## The density of Ge2CSO (Cc) as a function of share of Ge replaced by Si

We want to find the share of Ge replaced by Si at which Ge2CSO (Cc) has a density of 3.09 g/cm³, to within 0.07 g/cm³. The calculations use MACE-MPA-0 in MACE 0.3.16. Keep in mind that the runs are limited to 0, 25, 50, 75 and 100 %.

Our first calculation is at 100 %, and it gives 2.42 g/cm³.

We started at the edge of the range and landed too low. From here the search can only go one way, so we try 50 %. This gives 3.11 g/cm³. That is within the tolerance, so the search ends here after two runs.